# Mean nearest-neighbour distance of CaSn3 (Cu3Au type) as a function of biaxial strain in the (001) plane

The aim here is to find the biaxial strain in the (001) plane at which CaSn3 (Cu3Au type) has a mean nearest-neighbour distance of 3.2924 Å, give or take 0.0010 Å. Each run uses PBEsol in VASP 6.6.1. The available settings are limited to -0.75, 0, +0.75 and +1.5 %.

The first run, at 0 %, gives 3.3169 Å. So far the result is too high, and stretching a crystal usually moves its atoms apart. That points to −0.75 %, and the run there gives 3.2919 Å. That falls within tolerance, which finishes the search in two runs. An interpolation between the runs puts the exact value of 3.2924 Å at about −0.735 %.